## Search for the pressure at which AlCo (CsCl type) reaches a set Poisson's ratio

Using VASP with PBEsol, I determine at which pressure the Poisson's ratio of AlCo (CsCl type) is 0.2577, to within 0.0006. The protocol allows runs at 0, 3, 6, 9 and 12 GPa and at no other settings.

At 6 GPa, the first calculation yields 0.2528. The value is too low, but I do not yet know the direction. At 9 GPa, I obtain 0.2555.

A straight line through the last two runs reaches the target at about 11.4 GPa. The nearest available setting is 12 GPa, which gives 0.2580. With this the target is met, and I close the search after three runs.